### Screening of crystals of space group R3 for a target shear modulus

From 11 crystals of space group R3, a crystal with a shear modulus of 11.32 GPa, within 2.00 GPa, was sought. Each candidate was calculated individually with SevenNet-l3i5 in SevenNet. The table below gives the formation energy for each candidate, as obtained in previous calculations.

| candidate | formation energy (eV/atom) |
|---|---|
| LiHfTiBiO6 | -2.56 |
| Sc3AlGa4O12 | -2.56 |
| YAlO3 | -3.12 |
| Ru4Si3Ge | -0.55 |
| KNaNb2O6 | -2.42 |
| KNaTaNbO6 | -2.53 |
| Hg6Se5S | -0.19 |
| ZnCuSi2O6 | -1.90 |
| VCo3Si4 | -0.54 |
| NaLiBi2O6 | -1.17 |
| ScAlO3 | -3.15 |

Earlier results for crystals of space group R3 had shown a tendency for those with a higher formation energy to have a lower shear modulus, and the search made use of this.

Starting with VCo3Si4, we obtained 71.83 GPa. As the last result was too high, the search moved to a higher formation energy and took Hg6Se5S (-0.19 eV/atom), giving 11.77 GPa. This crystal met the requirement, and the search ended after two runs.